# Selecting from crystals with the half-Heusler structure by density of states near the Fermi level

Here the search runs over 9 crystals with the half-Heusler structure, seeking a density of states near the Fermi level of 0.551 states/eV per atom within 0.010 states/eV per atom. We compute one candidate at a time, with revPBE in FLEUR. Structural relaxation was carried out earlier with PBEsol and not repeated for these calculations. The mean atomic mass is already known for every candidate and is listed below.

| candidate | mean atomic mass (u) |
|---|---|
| PtIrSi | 138 |
| NiPtSi | 94 |
| NiMoSi | 61 |
| InCdGe | 100 |
| MnCoSe | 64 |
| ZnInGe | 84 |
| MnCoS | 49 |
| MnCoTe | 80 |
| CoPtSi | 94 |

For crystals with the half-Heusler structure, previous results suggest that the density of states near the Fermi level is mostly lower where the mean atomic mass is higher. The choice is guided by this.

The first candidate is MnCoS, with a density of states near the Fermi level of 0.644 states/eV per atom. The value exceeds the target, so we turn to a crystal with a higher mean atomic mass. For MnCoSe, at 64 u, the result is 0.557 states/eV per atom. This is the crystal we were looking for, and the search ends here.